# Share of Te replaced by S required for a target lattice parameter a in ZnTe (zinc blende)

We want to find the share of Te replaced by S that brings the lattice parameter a of ZnTe (zinc blende) to 6.03 Å, within 0.04 Å. The lattice parameter a is calculated with WC, using SIESTA. The available settings are limited to 0, 25, 50, 75 and 100 %, and no runs are possible between or beyond them.

A first run at 75 % gives 5.58 Å.

The result is too low. To see which way to move, a second run is made at 100 %, giving 5.39 Å.

From the last two runs, a linear estimate places the target near 16 %. The run at 25 %, the nearest available setting, gives 5.95 Å.

The direction was right, but the step was not large enough. A run further on, at 0 %, gives 6.13 Å.

The target of 6.03 Å falls between the results of neighbouring settings 0 % and 25 %. Neither of these is within the tolerance, and there is no setting in between, so the search stops here. The closer of the two is 25 %, with 5.95 Å. On a straight line between the two results, 6.03 Å would be reached at about 14 %.